Among 12 films with (001) faces, which one reaches an electron affinity of 1.9 eV, to within 0.1 eV? Candidates are calculated one by one with PBE in SIESTA 5.4.2.

Below, the candidates are listed with their band gap, taken from earlier calculations.

```
candidate         crystal structure                    film  band gap (eV)
Ge(001)                    P4_32_12         7.1 Å, H-capped            1.5
TiCu4S4(001)                  I-42m                   5.3 Å            0.8
YTaO4(001)                   P2_1/c                   7.5 Å            3.9
MgTiN2(001)                    Pnma                   7.1 Å            1.6
ScAlO3(001)                    C2/m                  11.5 Å            3.4
LaInO3(001)                    Pnma                  11.5 Å            2.0
SiO2(001)                    rutile                  12.1 Å            2.2
TiO2(001)                  P4_2/mnm                   8.9 Å            2.4
BaAgO2(001)                       –  9 Å, Ba at the surface            0.7
Ti3Se2O4(001)                     –  7 Å, Se at the surface            0.6
Hf5S2O8(001)                      –  13 Å, S at the surface            2.6
Ta3In3Se4O8(001)                  –  8 Å, Se at the surface            0.4
```

Earlier results for films with (001) faces show that those with a larger band gap mostly have a smaller electron affinity. This guides the choice of the next candidate.

I start with BaAgO2(001), which gives 3.2 eV. Since the value is too high, a larger band gap is needed. LaInO3(001) has 2.0 eV and gives 3.2 eV. Too high, so I pick ScAlO3(001), whose band gap is larger at 3.4 eV. Its result is 3.1 eV. The result is above the target. I turn to a crystal with a larger band gap, YTaO4(001) (3.9 eV), which gives 2.0 eV. So this is the crystal that fits the target of 1.9 eV. The search ends after four runs.